To find the strain along [010] under uniaxial stress at which the transverse strain of Fe2Ni3Ru3 (Pmmm) comes to 0.392 % within 0.090 %, we ran PBEsol calculations in the unnamed code. Runs were only possible at -2.4, -1.2, +1.2 and +2.4 %.

The search began at -2.4 %. The result was 0.928 %. Because a crystal that is stretched in one direction usually shrinks across it and the last result was too high, the next setting followed directly: +1.2 %. Its run gave -0.428 %. A linear estimate from the last two runs gave about -1.0 %. At -1.2 %, the nearest available setting, the result was 0.451 %. It lay within the tolerance, and the search stopped there.